At what biaxial strain in the (001) plane does the mean nearest-neighbour distance of Si2Ge (C2/m) come to 2.351 Å, within 0.003 Å? Calculations with PBEsol in GPAW answer this. The available settings are limited to -3, -1.5, 0, +1.5 and +3 %.

At 0 %, the first calculation yields 2.368 Å.

Our current value is too high, and stretching a crystal usually moves its atoms apart. The search therefore moves to -3 %, which gives 2.330 Å.

A linear estimate from the last two runs points to about -1.3 %. The nearest setting we can use is -1.5 %, and it gives 2.349 Å.

The result falls within the tolerance, so the search is finished after three runs.